# Finding the pressure that gives MnFe6Pt (Cmmm) a target lattice parameter a

Target: a lattice parameter a of 5.810 Å ± 0.002 Å for MnFe6Pt (Cmmm). The setting varied is pressure, and each run is a PBE calculation in VASP. The available settings are limited to 0, 1.5, 3 and 4.5 GPa.

The search begins at 0 GPa, which yields 5.825 Å. The value so far is too high. Since pressure usually shortens the lattice parameters, the next run used 1.5 GPa, which gave 5.809 Å.

That lies close enough to 5.810 Å, and the search stops after two runs. An interpolation between the calculated points places exactly 5.810 Å at about 1.41 GPa.